The aim is to find the biaxial strain in the (110) plane at which the volume per atom of CsRbH2 (P4/mmm) reaches 22.29 Å³, within 0.08 Å³. Calculations with PBEsol+D3(BJ) in SIESTA answer this. Only the settings -2.4, -1.2, 0, +1.2 and +2.4 % are accessible in the calculations.

The initial setting is +1.2 %. It gives 23.14 Å³.

The value obtained so far was too high. It is known that stretching a crystal usually gives it more volume. The next run therefore used -1.2 %, on the side this points to. It gave 22.32 Å³.

This value is within the tolerance. The search ends after two runs.